This section searches for the number of layers that brings the electron affinity of GeS (Pnma) to 3.89 eV, to within 0.01 eV, using LDA calculations in VASP. All structures used here had first been relaxed with rev-vdW-DF2. Calculations can be run only at the settings 1, 2, 3 and 4 layers, so the answer has to be taken from among these values.

At 1 layer, the first run yields 3.64 eV.
The first run used a setting at one end of the available range, and its result was too low. Only settings on one side of it remain, so the next run uses 3 layers, which gives 3.85 eV.
The last step went the right way but not far enough, so the next run is at 4 layers, further on. It gives 3.89 eV.
Since this falls within the tolerance, the search is complete after three runs.